Search over the biaxial strain in the (100) plane for TaAl3 (I4/mmm), target volume per atom 15.68 Å³, tolerance 0.02 Å³. Method HSE06, program unnamed. Available settings for the runs: -1.5, -1, -0.5 and 0 %. No other values can be run.

First run at -0.5 %: 15.57 Å³.

Value too low at this point. Because stretching a crystal usually gives it more volume, the correction points toward 0 %. Run at 0 %: 15.68 Å³.

The target was 15.68 Å³, and this result is within tolerance. Done.